Which of 16 crystals of space group C2/c has an effective hole mass of 1.10 mₑ, within 0.10 mₑ? We calculate the effective hole mass of one candidate at a time with PBEsol in VASP 6.6.1.

The following table collects the band gap of each candidate, as known from earlier calculations.

| candidate | band gap (eV) |
|---|---|
| CdSi2SnO6 | 2.991 |
| NaSi | 1.115 |
| NaZnBO3 | 2.971 |
| GdB3O6 | 3.068 |
| KAgGeO3 | 0.863 |
| NaTiAgO3 | 0.941 |
| GaCuSi2O6 | 2.063 |
| NaCdBO3 | 2.021 |
| NaSbO2 | 1.231 |
| Sn2TeO5 | 1.171 |
| CaCdSi2O6 | 3.519 |
| ScInSi2O7 | 3.550 |
| LuScSi2O7 | 4.473 |
| Pb2TeS5 | 0.435 |
| YAl2N3 | 1.582 |
| KAgSiO3 | 1.576 |

The search draws on a trend in earlier results for crystals of space group C2/c. Those with a larger band gap mostly show a larger effective hole mass.

For GaCuSi2O6, the first candidate, the calculation returns 4.91 mₑ. Since the value lies above the target, we choose Pb2TeS5 for its smaller band gap, 0.435 eV. Its result is 0.42 mₑ. A linear estimate places the target at a band gap of about 0.682 eV. The candidate nearest to that is KAgGeO3, at 0.863 eV, and it gives 1.04 mₑ. With that, the search finds its crystal and ends.